Candidates for a target density of states near the Fermi level among crystals that contain cobalt

The task is to find which of 9 crystals that contain cobalt has a density of states near the Fermi level of 0.572 states/eV per atom, within 0.020 states/eV per atom. Single-candidate runs with PBEsol in Quantum ESPRESSO 7.5 are used. The calculations used structures previously relaxed with PBE.

Candidates and their known mean atomic mass:

| candidate | structure | mean atomic mass (u) |
|---|---|---|
| TaNbCo6 | P4/mmm | 78 |
| MnAl2Co | P4/mmm | 42 |
| CaFeCoP2 | I-4m2 | 43 |
| CaFeCoSb2 | I-4m2 | 80 |
| NbAlCo2 | P4/mmm | 59 |
| MnCoPd2 | Pmmm | 82 |
| CoAgSi2 | Pmn2_1 | 56 |
| Co2NiIr | Pmm2 | 92 |
| CaFeCoAs2 | I-4m2 | 61 |

In earlier results for crystals that contain cobalt, mean atomic mass and density of states near the Fermi level mostly rise together, with a higher mean atomic mass corresponding to a higher density of states near the Fermi level. Candidates are chosen accordingly. The first candidate is Co2NiIr. Its density of states near the Fermi level comes out as 1.033 states/eV per atom. Since the result exceeds the target, the search turns to NbAlCo2, whose mean atomic mass is lower, at 59 u. Its result is 0.740 states/eV per atom. Above target, so the next choice is CaFeCoP2, with a lower mean atomic mass of 43 u. It yields 0.560 states/eV per atom. CaFeCoP2 gives 0.560 states/eV per atom and so meets the target.